**Which of the crystals of space group P3m1 has the wanted elastic constant C11**

Out of 10 crystals of space group P3m1, I wanted one whose elastic constant C11 came to 193.4 GPa within 10.0 GPa. I ran PET-MAD-S 1.6 calculations in UPET, one candidate after another.

Earlier calculations had given the mean nearest-neighbour distance for every candidate, listed below.

| candidate | mean nearest-neighbour distance (Å) |
|---|---|
| Si7SnC8 | 1.897 |
| B2PN | 1.696 |
| HgGeN2 | 1.940 |
| Ga3As2P | 2.406 |
| Cd2HgTe3 | 2.838 |
| CdSnPbTe3 | 3.135 |
| LaAlGaSb3 | 2.748 |
| Mg2PCl | 2.499 |
| Ge7C | 2.277 |
| AgPdSnSb | 2.746 |

Earlier results for crystals of space group P3m1 showed that those with a larger mean nearest-neighbour distance mostly had a lower elastic constant C11, so I used that to guide the choice.

First I calculated Si7SnC8. Its elastic constant C11 was 422.9 GPa. Since the value was too high, I went for AgPdSnSb, with a larger mean nearest-neighbour distance of 2.746 Å. It came out at 84.6 GPa. A straight line through the last two results put the target at a mean nearest-neighbour distance of about 2.473 Å. Of the crystals left, Mg2PCl came nearest (2.499 Å), and it gave 98.0 GPa. The result fell short, so the next pick was Ge7C, which has a smaller mean nearest-neighbour distance (2.277 Å). That gave 139.6 GPa. The last two points, on a straight line, pointed to a mean nearest-neighbour distance of about 1.990 Å. Among the remaining crystals, HgGeN2 with 1.940 Å was closest. It gave 169.4 GPa. No untried candidate had a mean nearest-neighbour distance between 1.897 Å and 1.940 Å, which is where the results and the search rule placed the crystal we were after. I closed the search at that point. The closest value came from HgGeN2, at 169.4 GPa.